Crystals that contain sulfur: finding a crystal by its mean nearest-neighbour distance

Which of these 11 crystals that contain sulfur reaches a mean nearest-neighbour distance of 2.29 Å? A miss of up to 0.02 Å is allowed. We compute the mean nearest-neighbour distance of one candidate after another, using PBEsol in VASP.

For each candidate we already have the mean atomic mass:

```
candidate    structure  mean atomic mass (u)
VAgS2             R-3m                    56
MgAg2SiS4          I-4                    50
Cd2SeS            R-3m                    84
Cu3PS4              Pc                    44
Mg2ZnHgTe3S       Pmm2                    91
NbSO              Cmmm                    47
Ca2SeSO2           R3m                    37
CsZnPS4            I-4                    51
AuSbSeS            R3m                   107
HgSnTeS            R3m                   120
K6ZnS4          P6_3mc                    39
```

Earlier results for crystals that contain sulfur show a pattern. Those with a higher mean atomic mass mostly have a larger mean nearest-neighbour distance. This guides our choice.

Our first choice is NbSO. The calculation gives 2.17 Å. The value falls short. We choose VAgS2 next, since its mean atomic mass, 56 u, is higher. It gives 2.34 Å. A straight line through the last two results puts the target at a mean atomic mass of about 53 u. Of the candidates left, CsZnPS4 comes nearest, at 51 u, and it gave 2.28 Å. The search ends here. This crystal is the one.